**Tuning the effective hole mass of BaTiFe2O6 (R3) by strain along [0001] under uniaxial stress**

For BaTiFe2O6 (R3), which strain along [0001] under uniaxial stress gives an effective hole mass of 1.756 mₑ, within 0.008 mₑ? Each run is an r2SCAN calculation in VASP. Only the following settings are available: -1, 0, +1 and +2 %.

Start at 0 %. Result: 1.780 mₑ.
Too high. A single run cannot tell which way to go. The next run is at +2 %: 1.699 mₑ.
By a linear estimate the target lies near +0.6 %. The nearest setting available is +1 %. Result: 1.741 mₑ.
No setting meets the tolerance. 0 % and +1 % are neighbouring settings. The target 1.756 mₑ lies between their results, but neither result is close enough. The closer one is +1 %, with 1.741 mₑ. A straight line between the two results reaches the target at about +0.6 %.